# Screening crystals of space group Cc by minimum direct gap

Which of 12 crystals of space group Cc reaches a minimum direct gap of 3.027 eV, within 0.100 eV? We answer this with mBJ in VASP, calculating one candidate at a time. The crystal structures come from an earlier relaxation with PBEsol. The mean atomic mass is available in advance for every candidate and appears in the table below.

```
candidate  mean atomic mass (u)
Ge2SiN4                    32.8
InAgSeS                    83.4
ScAgSeS                    66.0
GaAgSeS                    72.2
Ga2PbO4                    58.7
BiSbTe3                   142.7
Ga2CdO4                    45.1
BiSbSe3                   113.5
Zn4SiS6                    43.8
AlAgSeS                    61.5
Cd4SiS6                    60.9
SrGa2O4                    41.6
```

In earlier results, crystals of space group Cc whose mean atomic mass is higher mostly show a minimum direct gap that is smaller. The choice of candidates relies on this.

InAgSeS comes first and gives a minimum direct gap of 1.181 eV. That is too low, so the next candidate has a lower mean atomic mass: Zn4SiS6, at 43.8 u. It gives 3.115 eV. This is the crystal the search looks for, so the search stops.